# Finding the biaxial strain in the (001) plane that gives Si4Sn (I-4m2) a chosen strain normal to the plane

This search concerns Si4Sn (I-4m2). We want its strain normal to the plane to come to -1.8 %, within 0.2 %, by choosing the biaxial strain in the (001) plane. Each setting is calculated with PBEsol in VASP 6.6.1. The runs are limited to -2, -1, +1 and +2 %.

The first setting tried is -1 %. It yields 0.8 %.

Our value is too high. It is known that a crystal that is stretched in a plane usually gets thinner across it. This points to +1 % as the next setting. With +1 %, the value is -0.9 %.

By a straight line through the last two points, the target lies at about +2.1 %. We run at +2 %, the nearest setting. This gives -1.7 %.

The tolerance is met. The search took three runs in total.